## Selecting a crystal by formation energy from a set of crystals that contain niobium

Which of 10 crystals that contain niobium has a formation energy of 0.16 eV/atom, to within 0.04 eV/atom? We calculate the formation energy for one candidate at a time, using r2SCAN in the unnamed plane-wave code.

We start from what earlier calculations have already established, namely the mean nearest-neighbour distance of each candidate, given in the table that follows.

\begin{tabular}{lrr}
\hline
candidate & structure & mean nearest-neighbour distance (Å) \\
\hline
TiTaNbN3 & I4mm & 2.134 \\
HfNbWC3 & P3m1 & 2.226 \\
Zr3Nb3C4 & P3m1 & 2.218 \\
NbVSiC & R3m & 2.218 \\
Ta4NbC4 & I4/m & 2.139 \\
TiNbN2 & R3m & 1.991 \\
Na2TaNbO6 & P4/mmm & 2.135 \\
NbPt2Mo & Pmm2 & 2.762 \\
Nb2Cr3Mo & R-3m & 2.627 \\
Ta3Nb2N5 & P-6m2 & 2.224 \\
\hline
\end{tabular}

The search is guided by a trend seen in earlier results for crystals that contain niobium. In these, the ones with a larger mean nearest-neighbour distance mostly have a higher formation energy as well. The search opens with HfNbWC3, whose formation energy is -0.58 eV/atom. Since the result is too low, we choose Nb2Cr3Mo, whose mean nearest-neighbour distance of 2.627 Å is larger. The calculation gives 0.16 eV/atom. This is the crystal we were looking for, and it took two runs to find it.